The runs below search 13 films that contain silicon for one whose work function is 5.1 eV, allowing 0.1 eV either way. Each run covers one candidate and uses r2SCAN in VASP. Previous calculations provide the mean nearest-neighbour distance of each candidate. They are summarised in the table below.

| candidate | crystal structure | film | mean nearest-neighbour distance (Å) |
|---|---|---|---|
| HfPtSi(010) | Pnma | 3.9 Å | 2.538 |
| PdRuSiGe(100) | P2_1 | 14.4 Å | 2.469 |
| TiSi(010) | Cmmm | 10.3 Å | 2.630 |
| Co3Ni2Si10(001) | C2/m | 8.0 Å | 2.288 |
| LaSi(001) | Pnma | 9.0 Å | 2.777 |
| Nb2MoSi6(001) | C222 | 19.6 Å | 2.550 |
| NbWSi2Ge2(100) | C2/m | 16.3 Å | 2.612 |
| TiNbSi4(001) | C2/m | 14.3 Å | 2.478 |
| IrSi(001) | P2_13 | 9.5 Å | 2.420 |
| ZrSiS(100) | P4/nmm | 8.9 Å | 2.564 |
| Ta3Si5Ge(001) | C2 | 6.6 Å | 2.591 |
| HfTiSi2(010) | P2_1/m | 5.5 Å | 2.485 |
| W2Si3Ge(010) | Amm2 | 4.6 Å | 2.536 |

Within films that contain silicon, previous results show an opposite trend between the two properties: as the mean nearest-neighbour distance increases, the work function mostly decreases. The next candidate is chosen with this in mind.

The first candidate is HfTiSi2(010), and its work function comes out as 3.9 eV. Too low, so the next choice is Co3Ni2Si10(001), whose mean nearest-neighbour distance is smaller (2.288 Å). The result is 5.1 eV. With this result the search is complete. It took two runs in total.